Which of 10 crystals of space group I4/mmm has a volume per atom of 15.32 Å³, within 0.20 Å³? The volume per atom is calculated for one candidate at a time with RPBE in SIESTA.

The candidates and their known mean atomic mass are as follows:

| candidate | mean atomic mass (u) |
|---|---|
| Al2Ni | 37.6 |
| Pd2Si | 80.3 |
| Hf2Cu | 140.2 |
| BaCo2As2 | 81.0 |
| TaAl3 | 65.5 |
| Zr2Ag | 96.8 |
| Al3Mo | 44.2 |
| TiTaAl2 | 70.7 |
| Nb2O5 | 38.0 |
| Sr2Ti2Sb2OF2 | 63.2 |

Among crystals of space group I4/mmm, a higher mean atomic mass has mostly gone with a larger volume per atom in earlier results, and the search uses this as a guide.

First, TaAl3 is calculated. Its volume per atom is 16.03 Å³. The result is above the target. The next candidate, Sr2Ti2Sb2OF2, has a lower mean atomic mass of 63.2 u and gives 20.94 Å³. This step, to Sr2Ti2Sb2OF2, went against the rule of thumb and away from the target. The mean atomic mass is therefore not everything, and the search continues. Since the value is too high, the search turns to a lower mean atomic mass, choosing Al2Ni (37.6 u). It gives 13.60 Å³. Joining the last two results with a straight line points to a mean atomic mass of roughly 43.6 u. Of those left, Al3Mo, at 44.2 u, is nearest. It gives 15.29 Å³. Since the value is within the tolerance, this crystal is the answer, and no further crystals need to be checked.